**Search among crystals of three elements for a given maximum zone-centre phonon frequency without LO shift**

The target was a maximum zone-centre phonon frequency without LO shift of 396.49 cm⁻¹, within 10.00 cm⁻¹, among 9 crystals of three elements. Each candidate was calculated separately with r2SCAN in VASP.

Earlier calculations had already given the volume per atom of every candidate. These values were as follows.

| candidate | structure | volume per atom (Å³) |
|---|---|---|
| K2PtCl4 | P4/mmm | 29.0 |
| HgCdTe2 | R3m | 35.4 |
| Sn3Te2Se | P-3m1 | 30.4 |
| Co3IrSi4 | R3 | 11.3 |
| FeNiSi4 | P4/mmm | 12.7 |
| La2CuAg | P4/mmm | 25.9 |
| Tl2PdCl4 | P4/mmm | 30.8 |
| Sr2NCl | R-3m | 23.1 |
| CaSiAs2 | I-42d | 24.2 |

For crystals of three elements, earlier results showed that the maximum zone-centre phonon frequency without LO shift was mostly lower where the volume per atom was larger. The search made use of this. The search started with Co3IrSi4, for which the result was 439.12 cm⁻¹. A result that high called for a larger volume per atom. The next candidate, FeNiSi4, with a volume per atom of 12.7 Å³, gave 404.48 cm⁻¹. This was the crystal that had been looked for, and the search ended.